## Selecting from crystals that contain gallium by bulk modulus

This section searches 9 crystals that contain gallium for a bulk modulus of 58.8 GPa, within 3.0 GPa. Each candidate is calculated in turn with PET-MAD-S 1.6 in UPET 0.3.1. For each candidate, the mean nearest-neighbour distance is already known from previous calculations. The table collects these values.

| candidate | mean nearest-neighbour distance (Å) |
|---|---|
| GaB2P3 (Imm2) | 2.035 |
| GaIn4As3N2 (R3m) | 2.292 |
| AlGa7Sb3As5 (Pm) | 2.491 |
| AlGa2InBiSbAs2 (Pm) | 2.539 |
| AlGa2AsP2 (P3m1) | 2.381 |
| Ga2In4Sb3As3 (C2) | 2.586 |
| GaN (wurtzite) | 1.945 |
| Ga5AsPN3 (Cm) | 2.049 |
| Al2GaCd3Sb3Te3 (Cm) | 2.707 |

The choice of candidates is guided by earlier results. For crystals that contain gallium, those with a larger mean nearest-neighbour distance mostly have a lower bulk modulus.

The first run is for AlGa2AsP2. It gives 73.7 GPa. This result is too high. A crystal with a larger mean nearest-neighbour distance is therefore next. This is AlGa7Sb3As5, with a mean nearest-neighbour distance of 2.491 Å. It gives 58.6 GPa. The result matches the target of 58.8 GPa within the tolerance. The search ends with this crystal.